# Screening crystals of space group I4_1md by band gap

Among 12 crystals of space group I4_1md, the aim was to find one whose band gap is 1.09 eV, give or take 0.10 eV. Each candidate was calculated in turn with PBEsol, using VASP 6.6.1.

Earlier calculations already give us the formation energy for every candidate, listed here:

| candidate | formation energy (eV/atom) |
|---|---|
| Al2Te3 | −0.358 |
| ZrSiO4 | −2.989 |
| ScTaO4 | −3.261 |
| TaP | −1.018 |
| MoAs | −0.252 |
| CeAlSi | −0.562 |
| MgZnF4 | −2.933 |
| PdF4 | −1.194 |
| NbMnN | −0.582 |
| BaAlGe | −0.444 |
| MnCr2O4 | −1.883 |
| SnSiO4 | −2.170 |

I chose candidates with one trend in mind: in earlier results for crystals of space group I4_1md, those with a higher formation energy tend to have a smaller band gap. For BaAlGe, the first candidate, the band gap came out as 0.00 eV. The value falls short, which calls for a lower formation energy. PdF4, with −1.194 eV/atom, gave 0.74 eV. Drawing a straight line through the two latest results gives about −1.549 eV/atom for the formation energy. MnCr2O4, at −1.883 eV/atom, is the nearest of the remaining crystals, and its result was 1.07 eV. This crystal fits the target, so no further candidates needed checking.